# Determination of the strain along [100] under uniaxial stress yielding a specified minimum direct gap for In6TeSe2S3 (Cm)

The question is at which strain along [100] under uniaxial stress the minimum direct gap of In6TeSe2S3 (Cm) comes to 0.42 eV, within 0.02 eV. It was answered by calculations with PBE+D3(BJ) using VASP. The settings available for the runs are limited to -3.6, -2.4, -1.2 and 0 %.

At 0 %, the first calculation yielded 0.39 eV. With the first run placed at the end of the range and its value found to be too low, the settings on one side were excluded. The calculation at −2.4 % followed and gave 0.53 eV.

Since the target falls between the values obtained at −2.4 % and 0 %, the next run was placed at −1.2 %, giving 0.47 eV. The search ended without a suitable setting. The target of 0.42 eV lies between the results for the neighbouring settings −1.2 % and 0 %, but neither is within the tolerance. The closer of the two is 0 %, with 0.39 eV, and a straight line between the two results reaches the target at about −0.4 %.